# Tuning the density of Th2P2SeS (P2_1/m) by pressure

Here we look for the pressure at which the density of Th2P2SeS (P2_1/m) equals 8.246 g/cm³, within 0.010 g/cm³, based on PBEsol calculations in the unnamed code. Runs are available only at the following settings: 0, 1, 2, 3 and 4 GPa.

The first calculation is done at 0 GPa and comes out at 8.175 g/cm³. The value so far is too low. Since pressure raises the density, the next setting to try is 1 GPa, and it gives 8.252 g/cm³. This is close enough to 8.246 g/cm³, so no further runs are needed.